Finding the share of Se replaced by S that gives GeSnSe4 (P2/m) a chosen density

This search looks for the share of Se replaced by S that gives GeSnSe4 (P2/m) a density of 4.92 g/cm³. The tolerance is 0.08 g/cm³. Each run uses PBE+D3(BJ) in GPAW 26.7.0. Only 0, 25, 50, 75 and 100 % can be used. Other settings are not available for runs.

A first calculation at 50 % gives 5.07 g/cm³. The result lies above the target. A second setting is needed to see the trend. At 25 %, the value is 5.54 g/cm³. Wrong direction. The next run goes to the other side, at 75 %. It gives 4.67 g/cm³. Settings 50 % and 75 % are adjacent. One result lies above 4.92 g/cm³ and the other below. Neither falls within the tolerance. The search stops here. The nearest result is 5.07 g/cm³, from 50 %. A straight-line estimate for the target is about 59 %.

All runs are collected below. The order is the order of calculation.

| share replaced (%) | density (g/cm³) |
|---|---|
| 50 | 5.07 |
| 25 | 5.54 |
| 75 | 4.67 |